The maximum zone-centre phonon frequency without LO shift of SiC (wurtzite) should come to 852.5 cm⁻¹, within 3.0 cm⁻¹. I search over the biaxial strain in the (10-10) plane, with PBEsol in GPAW 26.7.0. The available settings are -1.2, 0, +1.2 and +2.4 %, and nothing in between.

First run, at +2.4 %: 781.2 cm⁻¹. Since the first run sat at an extreme setting and gave too low a value, only one direction is left to search. The next run used +1.2 %. It gave 802.0 cm⁻¹. A straight line through the last two runs reaches the target at about -1.7 %. The nearest setting available is -1.2 %, which gives 851.1 cm⁻¹. This result is within the tolerance, so no further runs are needed.